Share of As replaced by Sb needed to reach a target estimated Vickers hardness in GaIn5As6 (Cm)

The task is to find the share of As replaced by Sb at which GaIn5As6 (Cm) has an estimated Vickers hardness of 1.99 GPa, to within 0.06 GPa. The calculations use SevenNet-l3i5+D3(BJ) in SevenNet 0.13.0. The runs were limited to 0, 16.7, 50, 83.3 and 100 %, and any answer has to be chosen from among these settings.

We begin at 100 %, where the calculation gives 1.86 GPa. Run one used an extreme setting and fell short of the target. With only one direction left to try, 50 % came next and gave 2.45 GPa. Drawing a straight line through the last two points gives about 89 % for the target. The nearest setting we can use is 83.3 %. It gives 2.02 GPa. Since this lies within the tolerance, the search is finished.